The pressure is varied until the linear thermal expansion coefficient at 300 K of LiGaTe2 (I-42d) lies within 0.40 ×10⁻⁶/K of 7.90 ×10⁻⁶/K. The linear thermal expansion coefficient at 300 K is obtained with PET-OMAD-S in UPET. Only the settings 0, 0.5, 1 and 2 GPa are available for calculation.

Run 1 is at 0.5 GPa and gives 14.16 ×10⁻⁶/K.

The result is above the target. A second run at 2 GPa is needed to find the direction. It gives 8.13 ×10⁻⁶/K.

The deviation from 7.90 ×10⁻⁶/K is within the tolerance. In total, the search took two runs.